**How I found the biaxial strain in the (001) plane for a chosen mean nearest-neighbour distance in HfSi5N8 (Pm)**

Here the goal is a mean nearest-neighbour distance of 1.7625 Å for HfSi5N8 (Pm), to within 0.0007 Å, by adjusting the biaxial strain in the (001) plane. I did the calculations with PBEsol in VASP 6.6.1. I can only run the calculations at 0, +1.2, +2.4 and +3.6 %, so the answer has to come from one of those settings.

First I tried 0 %. That gives 1.7522 Å. The result so far is too low, and stretching a crystal usually moves its atoms apart. That points to +1.2 %, and the run there gave 1.7578 Å. The straight line through the last two results hits the target around +2.2 %. The closest setting is +2.4 %, and that gives 1.7625 Å. Since this is within the tolerance, I ended the search here.